For Sc2HfGeO7 (Cm), the goal is a minimum direct gap of 4.613 eV within 0.004 eV, and revTPSS calculations in VASP are used to find the biaxial strain in the (001) plane that achieves it. Runs were possible at -1, 0, +1 and +2 % and at no other settings, which limits the question to these points.

Starting at -1 %, the calculation returns 4.667 eV. With the first run at a limit of the range and its value too high, the search could move in one direction only. It turned next to +1 %, and the result was 4.611 eV.

This meets the target of 4.613 eV within the tolerance, and the search stops. By interpolation between the runs, the setting for exactly 4.613 eV is about +0.93 %.